From 12 crystals of four elements, a crystal with a density of 4.56 g/cm³, within 0.20 g/cm³, is to be found. Candidates are calculated singly with r2SCAN in VASP.

Each candidate is listed below together with its known mean atomic mass.

| candidate | structure | mean atomic mass (u) |
|---|---|---|
| Ga6AsPN4 | P3m1 | 48.4 |
| Al3Ga3PN5 | P3m1 | 32.6 |
| Zr2PdWSi4 | Pm | 73.1 |
| Hf2AlW2C3 | P-3m1 | 98.5 |
| ZnCd2Br4F2 | Pmmm | 72.0 |
| KLiH2O2 | P-4m2 | 13.3 |
| V4WMoO16 | C2 | 33.6 |
| BaTi2SnO7 | Imma | 42.2 |
| La2GaInO6 | R-3 | 55.8 |
| LaGeNO2 | Pmma | 51.5 |
| ZnBePbSe3 | P3m1 | 86.4 |
| CsRbAl2Cl6 | F-43m | 48.5 |

Earlier results for crystals of four elements show that those with a higher mean atomic mass mostly have a higher density. This is used to guide the choice of candidates.

1. The search starts with BaTi2SnO7, for which 5.61 g/cm³ is obtained.
2. The result is too high. Al3Ga3PN5, whose mean atomic mass is lower at 32.6 u, follows and gives 4.42 g/cm³.

With two runs made in total, this crystal is identified as the one sought.